# Share of Te replaced by Se needed for a chosen volume per atom in K2Te (antifluorite)

Target: a volume per atom of 40.38 Å³ for K2Te (antifluorite), within 0.40 Å³. Setting: share of Te replaced by Se. Method: PET-OMAD-S in UPET. The available settings are limited to 0, 25, 50, 75 and 100 %.

At 25 %, the first result is 42.20 Å³.

This is too high, and the right direction is not yet known. At 75 %, the second run gives 38.49 Å³.

A linear estimate from the last two runs points to about 50 %. The closest setting we can use is 50 %, and it gives 40.31 Å³.

That falls within tolerance, which finishes the search in three runs.